Pressure required for a target Fermi velocity of In2CuSn (C2/m)

At which pressure does the Fermi velocity of In2CuSn (C2/m) reach 11.165 ×10⁵ m/s, within 0.005 ×10⁵ m/s? Calculations with PBEsol in VASP answer this. Settings other than 0, 0.5, 1, 1.5 and 2 GPa are not available.

The search begins at 0 GPa, giving 11.142 ×10⁵ m/s. The first run used an extreme setting and gave a value that is too low, which leaves settings on one side only. The next is 1 GPa, giving 11.191 ×10⁵ m/s.

The last two runs, joined by a straight line, reach the target at about 0.47 GPa. The run at 0.5 GPa, the nearest setting, yields 11.166 ×10⁵ m/s. The target 11.165 ×10⁵ m/s is met within the tolerance, which ends the search after three runs.

The runs are given below in the sequence in which they were performed.

| pressure (GPa) | mean Fermi velocity (×10⁵ m/s) |
|---|---|
| 0 | 11.142 |
| 1 | 11.191 |
| 0.5 | 11.166 |